Finding the strain along [110] under uniaxial stress that gives SiC (zinc blende) a wanted minimum direct gap

We want the minimum direct gap of SiC (zinc blende) to be 5.65 eV, within 0.02 eV, and vary the strain along [110] under uniaxial stress to get there. The calculations use HSE06 in PySCF 2.15.1. These values rest on structures relaxed earlier with r2SCAN. The calculations are limited to 0, +1.2, +2.4 and +3.6 %, and no other settings are possible.

Starting at 0 %, the value comes out as 6.01 eV. Next run: +2.4 %, which gives 5.79 eV. It was chosen because the first run used a setting at one end of the range and gave too high a value, so all remaining candidates lie on one side. A linear estimate through the two latest runs points to about +3.9 %. Taking the nearest setting, +3.6 %, we obtain 5.66 eV. The result falls within the tolerance. No further runs are needed.